# Finding the share of Si replaced by Ge that gives Si (diamond) a target lattice parameter a

This search aims to find the share of Si replaced by Ge at which Si (diamond) attains a lattice parameter a of 5.7293 Å, to within 0.0200 Å, using PBE calculations in CP2K 2026.2. Runs were possible at 0, 37.5, 50, 87.5 and 100 % and at no other settings, which limits the question to these points.

The first run, at 100 %, gives 5.7743 Å. With the first run at a limit of the range and its value too high, the search could move in one direction only. It turned next to 50 %, and the result was 5.6094 Å. Following a linear estimate of about 86 % from the last two runs, we take the closest available setting, 87.5 %, which gives 5.7308 Å. This lies within the tolerance, so the search ends here.